Among 10 crystals that contain calcium, the aim was a band gap of 4.8 eV to within 0.2 eV. Each candidate was calculated in turn with HSE06 in VASP 6.6.1. The geometries used here came from an earlier relaxation with PBE.

The known mean atomic mass of all candidates is given below.

\begin{tabular}{lrr}
\hline
candidate & structure & mean atomic mass (u) \\
\hline
CaTi2PbO6 & P4/mmm & 43.9 \\
CaZr2SnO6 & P4/mmm & 43.7 \\
CaMgAsBr & Pmm2 & 54.8 \\
Ca2MgCdF8 & Pmm2 & 30.7 \\
Ca2ZrTiO6 & Pmm2 & 31.5 \\
CaSc2TiO6 & R3 & 27.4 \\
BaCaLuAsO6 & P4/nmm & 52.3 \\
CaF2 & fluorite & 26.0 \\
CaPbB4C4 & I422 & 33.9 \\
SrCaTeS & R3m & 71.8 \\
\hline
\end{tabular}

We relied on a trend seen earlier for crystals that contain calcium, where those with a higher mean atomic mass mostly had a smaller band gap.

The band gap of Ca2MgCdF8, the first candidate, was 6.9 eV. Too high: the next choice was CaTi2PbO6, whose mean atomic mass was higher at 43.9 u. The result was 3.3 eV. The linear estimate pointed to a mean atomic mass of about 38.4 u. Among the remaining candidates, CaPbB4C4 was nearest with 33.9 u, and it gave 0.7 eV. The step to CaPbB4C4 led away from the target, against expectation, so the mean atomic mass did not tell the whole story. The search continued. Since the result was too low, we chose Ca2ZrTiO6, with a lower mean atomic mass of 31.5 u. It gave 4.7 eV. This crystal was the one sought, which ended the search.